Search over strain along [0001] under uniaxial stress for a chosen volume per atom of Al4CoNiRu2 (R-3m)

At which strain along [0001] under uniaxial stress does the volume per atom of Al4CoNiRu2 (R-3m) come to 12.784 Å³, within 0.010 Å³? The search answers this with PBE calculations in Quantum ESPRESSO 7.5. Calculations are available only at 0, +1.2, +2.4 and +3.6 %.

The first run is at 0 %. It gives 12.696 Å³. A result that is too low calls for a change of setting. The change is chosen because stretching a crystal usually gives it more volume. +2.4 % is taken next. It yields 12.857 Å³. By a straight line through the last two results, the target lies at about +1.3 %. Of the available settings, +1.2 % is nearest. It yields 12.777 Å³. This value is close enough to the target. The search is complete.